A search through crystals that contain aluminium for a wanted value of band gap

The task is to find, among 11 crystals that contain aluminium, one whose band gap is 0.43 eV to within 0.10 eV. Each candidate is calculated in turn with HSE06+D3(BJ) in the unnamed plane-wave code. The crystal structures used here had been relaxed beforehand with PBE. The table below lists the candidates with their mean atomic mass, which is already known.

| candidate | mean atomic mass (u) |
|---|---|
| AlIn4Sb3P2 (R3m) | 91.3 |
| LiAlO2 (R-3m) | 16.5 |
| AlInAs2 (P-4m2) | 72.9 |
| LaTa2AlS8 (Cm) | 65.4 |
| AlCuO2 (P6_3/mmc) | 30.6 |
| Al3GaAsP3 (Cm) | 39.8 |
| AlAgO2 (R-3m) | 41.7 |
| Al4BiSbAs2 (R3m) | 73.6 |
| Al7Sb3As3P (P1) | 57.8 |
| Sc4AlInN6 (C2/m) | 33.8 |
| AlP (wurtzite) | 29.0 |

Since earlier results for crystals that contain aluminium show the band gap mostly falling as the mean atomic mass rises, we choose candidates with this in mind.

1. A calculation for Al7Sb3As3P comes first and yields 1.88 eV.
2. Too high. We therefore choose Al4BiSbAs2, whose mean atomic mass is higher (73.6 u), and find 0.36 eV.

We have found the crystal we were looking for, which ends the search.